For NaZnHCl2 (Pmmm), we search for the pressure that gives a change in volume per atom of −16.17 % within 0.70 %, calculating each setting with PET-OMat-S in UPET 0.3.1. Keep in mind that calculations are available only at 5, 10, 15 and 20 GPa, so the answer has to be one of these settings.

Starting at 20 GPa, we find −24.42 %. A value that is too low at an extreme setting leaves only one direction open. Accordingly, 15 GPa was examined next, and it gave −20.78 %.

Drawing a straight line through the last two results, we expect the target at about 8.7 GPa. The nearest setting we can use is 10 GPa, and it gives −16.22 %. The target is met within the tolerance, and the search is complete.

For reference, here are all the runs in the order they were carried out.

| pressure (GPa) | change in volume (%) |
|---|---|
| 20 | −24.42 |
| 15 | −20.78 |
| 10 | −16.22 |